Searching crystals that contain gallium for a wanted band gap

The task: among 11 crystals that contain gallium, find a crystal with a band gap of 3.850 eV, within 0.100 eV. GPAW with HSE06@PBE calculates one candidate after another. The crystal structures come from an earlier relaxation with LDA. The following table shows the mean atomic mass, known in advance for every candidate.

```
candidate          mean atomic mass (u)
Al2GaInO6 (P-3m1)                 33.45
GaAlN2 (Pmn2_1)                   31.18
AlGaIn2O6 (Cm)                    42.23
Ga3AlN4 (P-43m)                   36.52
GaInO3 (P6_3/mmc)                 46.51
GaP (R-3m)                        50.35
Ga2Cd3GeO8 (Cm)                   48.38
Al3GaSbAs3 (Cm)                   62.15
GaNO4 (P3_121)                    24.62
Ga2AsP (P-4m2)                    61.34
Ga2SbAs (P-4m2)                   84.03
```

To choose among the candidates, the search uses what earlier results show for crystals that contain gallium, namely that a higher mean atomic mass mostly comes with a smaller band gap.

The search starts with GaInO3, whose band gap comes out as 3.431 eV.

Too low, so we pick a crystal with a lower mean atomic mass, namely AlGaIn2O6 at 42.23 u. It yields 3.459 eV.

The result lies below the target. We therefore turn to Ga3AlN4, whose mean atomic mass of 36.52 u is lower, and obtain 3.844 eV.

So the search ends here, with the crystal it looks for.